# The biaxial strain in the (0001) plane at which NaS (P6_3/mmc) reaches a target density

We look for the biaxial strain in the (0001) plane that brings the density of NaS (P6_3/mmc) to 2.024 g/cm³ within 0.005 g/cm³, calculating with PBEsol in VASP. Calculations are available only at the following settings: 0, +1, +2 and +3 %.

The first run, at +1 %, gives 2.086 g/cm³.

The value so far is too high. Since stretching a crystal usually lowers its density, the next run moves to +2 %, which gives 2.055 g/cm³.

From the last two results a linear estimate of +3.0 % follows. The nearest available setting to this is +3 %, which gives 2.023 g/cm³.

That is within the tolerance, and no further run is needed.

The following table gathers the runs described so far, listed in the sequence in which they were performed.

```
strain (%)  density (g/cm³)
1                     2.086
2                     2.055
3                     2.023
```